## Searching crystals of space group Pm for a given band gap

To find which of 12 crystals of space group Pm reaches a band gap of 0.6 eV (within 0.1 eV), I calculated candidates one after the other using LAK in VASP. For the geometries, I used structures relaxed with PBEsol.

The table gives the mean atomic mass, known beforehand, for each candidate.

| candidate | mean atomic mass (u) |
|---|---|
| Ni3PdSi2Ge2 | 60.49 |
| TaNbO5 | 50.55 |
| NaAgH2O2 | 27.48 |
| Cd4AsPCl2 | 78.30 |
| Ta3VS10 | 65.31 |
| In3BN4 | 51.41 |
| MgHg5Se3S3 | 113.36 |
| In2Ag3Au2Pd3 | 126.65 |
| Al5GaSb6 | 77.93 |
| FeCo2Ni5 | 58.40 |
| KAgH2O2 | 30.16 |
| Pt4Si3Ge | 117.15 |

To choose, I relied on what earlier results show for crystals of space group Pm: where the mean atomic mass is higher, the band gap is mostly smaller.

First up was TaNbO5, with a result of 2.3 eV.

Since the result was too high, I moved to a crystal with a higher mean atomic mass, In2Ag3Au2Pd3 (126.65 u), and got 0.0 eV.

The last two results, joined by a straight line, point to a mean atomic mass of about 106.80 u. Among those left, MgHg5Se3S3 is closest with 113.36 u. Its result was 0.2 eV.

Drawing a straight line through the last two points suggests a mean atomic mass of roughly 86.78 u. The closest remaining candidate is Cd4AsPCl2, at 78.30 u, which gave 0.0 eV.

Against the rule of thumb, Cd4AsPCl2 took the result further from the target, which shows that the mean atomic mass isn't all that matters. To bring the value up, I chose In3BN4, with a lower mean atomic mass of 51.41 u, and it gave 0.6 eV.

That matches the target of 0.6 eV, so the search among the crystals ended here after five runs.